This section describes how I searched for the pressure at which the volume per atom of SrHfCu2Sb4 (P4mm) equals 21.7 Å³ within 0.1 Å³, with calculations at the PET-MAD-S 1.6 level in UPET. Only 0, 2, 4 and 6 GPa can be used as settings.

Starting at 0 GPa, I obtain 23.0 Å³. The value so far is too high. Since pressure lowers the volume per atom, I moved to 2 GPa, which gave 22.3 Å³. A linear estimate from the last two points gives about 3.7 GPa, so I chose the nearest available setting, 4 GPa. This yields 21.7 Å³. This falls within the tolerance, which ends the search after three runs.